Finding the biaxial strain in the (0001) plane that gives GaCuO2 (P6_3/mmc) the wanted density

We want to find the biaxial strain in the (0001) plane that brings the density of GaCuO2 (P6_3/mmc) to 6.186 g/cm³, within 0.010 g/cm³. The density is calculated with AM05, using SIESTA 5.4.2. The available settings are limited to -0.8, 0, +0.8 and +1.6 %, and no runs are possible between or beyond them.

Starting at -0.8 %, the calculation gives 6.272 g/cm³.

The value so far is too high. Since stretching a crystal usually lowers its density, the next run moves to 0 %, which gives 6.193 g/cm³. That is within the accepted range of the target, so the search finishes here.